For CaMgF4 (P4/mmm), the biaxial strain in the (100) plane is to be found at which the minimum direct gap comes to 6.08 eV, with a tolerance of 0.01 eV. The runs are done with PBE in CP2K. No settings other than -2, -1, 0, +1 and +2 % are accessible for the runs.

At 0 %, a value of 6.11 eV is found in the first run. The result is too high, and the direction cannot be told from a single run. At −2 %, 6.15 eV is then found.

The search is turned around to +1 %, on the other side. This gives 6.08 eV. Since the tolerance is satisfied, the search stops at this point, after three runs.